Screening films with (110) faces that contain oxygen by ionisation energy

Goal: an ionisation energy of 7.67 eV, within 0.20 eV, among 15 films with (110) faces that contain oxygen. The ionisation energy comes from r2SCAN calculations in the unnamed code, one candidate at a time.

The following table shows the mean nearest-neighbour distance of the candidates, as obtained in earlier calculations.

| candidate | crystal structure | film | mean nearest-neighbour distance (Å) |
|---|---|---|---|
| MgSiO3(110) | Cmcm | 5.2 Å | 1.752 |
| BSbO4(110) | I4_1/amd | 6.7 Å | 1.591 |
| Ba2FeBiO6(110) | Fm-3m | 5.8 Å | 1.997 |
| ZrTiO4(110) | C2/m | 7.4 Å | 1.868 |
| LaTaO4(110) | Cmc2_1 | 7.6 Å | 1.981 |
| ZnO(110) | P4_2/mnm | 17.6 Å | 1.916 |
| LaSO(110) | Cmce | 10.7 Å | 2.220 |
| MgZn2O3(110) | Cmc2_1 | 9.7 Å | 1.913 |
| ZnMoO4(110) | P2/c | 10.8 Å | 1.820 |
| SnO2(110) | Pbcn | 3.7 Å | 1.970 |
| HfSnO4(110) | I4_1/amd | 9.6 Å | 1.977 |
| MgVO3(110) | Cmcm | 9.3 Å | 1.779 |
| NiWO4(110) | P2/c | 10.6 Å | 1.864 |
| TiO2(110) | Pbcn | 10.5 Å | 1.848 |
| SnPbO3(110) | Cmcm | 9.3 Å | 2.090 |

The choice is guided by earlier results for films with (110) faces that contain oxygen. In these, crystals with a larger mean nearest-neighbour distance mostly have a lower ionisation energy.

First candidate: ZrTiO4(110), with an ionisation energy of 7.39 eV.

That is too low, so the next candidate should have a smaller mean nearest-neighbour distance: ZnMoO4(110), with 1.820 Å. It gives 8.37 eV.

The last two results, on a straight line, call for a mean nearest-neighbour distance near 1.854 Å. TiO2(110) comes closest with 1.848 Å and gives 7.60 eV.

This is the crystal that was looked for, so the search ends here.